Finding the biaxial strain in the (0001) plane at which Ta2NbWC4 (P-6m2) reaches a given mean nearest-neighbour distance

The task is to determine at which biaxial strain in the (0001) plane the mean nearest-neighbour distance of Ta2NbWC4 (P-6m2) comes to 2.2128 Å within 0.0010 Å. Each run is an r2SCAN calculation in VASP 6.6.1. Only the settings -3, -2, -1 and 0 % are open to calculation, so the search proceeds over this list alone.

The first run, at 0 %, gives 2.2318 Å. So far the value is too high. Since stretching a crystal usually moves its atoms apart, the next setting should lie on the side that corrects this, and we therefore try −1 %, which gives 2.2220 Å. Drawing a straight line through the last two results, we expect the target near −1.9 %. We therefore run at −2 %, the closest setting available, and obtain 2.2128 Å. The result is within the tolerance of the target, so we stop here, having made three runs.

The runs discussed so far are gathered here, listed in the order in which they were performed.

| strain (%) | mean nearest-neighbour distance (Å) |
|---|---|
| 0 | 2.2318 |
| −1 | 2.2220 |
| −2 | 2.2128 |